The question is which of 12 films with (010) faces has a surface energy of 1.3 J/m², within 0.1 J/m². We calculate the surface energy one candidate at a time, with SevenNet-l3i5+D3(BJ) in SevenNet.

For each candidate the mean nearest-neighbour distance is known from earlier calculations, and the values are as follows.

| candidate | crystal structure | film | mean nearest-neighbour distance (Å) |
|---|---|---|---|
| Ba2LaNbO6(010) | C2/m | 9.2 Å | 2.18 |
| CdPdO3(010) | Cc | 14.2 Å | 2.00 |
| ZnCd3Te4(010) | Cm | 11.3 Å | 2.73 |
| Ga3InAs4(010) | Cm | 4.1 Å | 2.43 |
| Zn2SeS(010) | Pmc2_1 | 13.4 Å | 2.35 |
| ScAl3N4(010) | Cm | 8.1 Å | 1.87 |
| Ga3AlN4(010) | Cm | 8.0 Å | 1.88 |
| SiGeO4(010) | Pmn2_1 | 17.3 Å | 1.81 |
| ZrSi3O8(010) | Cmmm | 9.5 Å | 1.78 |
| YTaPb2O6(010) | Amm2 | 12.4 Å | 2.07 |
| HfO2(010) | P2_1/c | 10.4 Å | 2.03 |
| AlGa3As2P2(010) | Cm | 3.9 Å | 2.34 |

Earlier results for films with (010) faces show that those with a larger mean nearest-neighbour distance mostly have a lower surface energy, and this guides the choice. We start with AlGa3As2P2(010), which gives 0.8 J/m². That is too low, so we turn to a crystal with a smaller mean nearest-neighbour distance: Ba2LaNbO6(010), whose mean nearest-neighbour distance is 2.18 Å. It gives 1.3 J/m². That matches the target of 1.3 J/m², so this crystal is the one sought.